The volume per atom of AuCl3 (P2_1/c) is to be brought to 26.08 Å³ (tolerance 0.02 Å³) by varying the biaxial strain in the (001) plane. Each run uses rev-vdW-DF2 in VASP. Only the following settings are open for runs: 0, +0.75, +1.5 and +2.25 %.

The first calculation, at 0 %, yields 25.91 Å³.

The value is too low. Stretching a crystal usually gives it more volume, so the search moves to +0.75 %, which gives 26.07 Å³.

The target was 26.08 Å³, and this result is within tolerance. Done.